We now ask at which biaxial strain in the (001) plane the in-plane stress of PtIrGe2 (Pmc2_1) reaches 2.11 GPa, to within 0.40 GPa, and we answer this with calculations using PBEsol in VASP 6.6.1. Here the choice is limited: a run can be performed at -1.6, -0.8, +0.8 and +1.6 %, and at no other setting.

At −0.8 %, the first calculation gives a value of −2.34 GPa. So far the result is too low. Physics tells us that more stretching needs more tensile stress, and following that hint we move to +1.6 %, where the value comes out at 4.28 GPa.

A linear estimate from the last two runs places the target near +0.81 %. The nearest setting we can use is +0.8 %, and there the calculation gives 2.20 GPa. That falls within the tolerance, so no further runs are needed, and the search is complete after three runs.